Using SevenNet-0 in SevenNet, I look for the share of V replaced by Nb at which V3Ni (Pm-3n) reaches a mean nearest-neighbour distance of 2.425 Å, within 0.006 Å. Runs are available at 0, 16.7, 66.7, 83.3 and 100 % and at no other settings.

I start at 0 % and obtain 2.409 Å. My first run used the setting at one end of the range, and its result came out too low. That leaves only settings on one side, so I ran 16.7 % next, which gives 2.424 Å. That is within the tolerance, so the search ends here.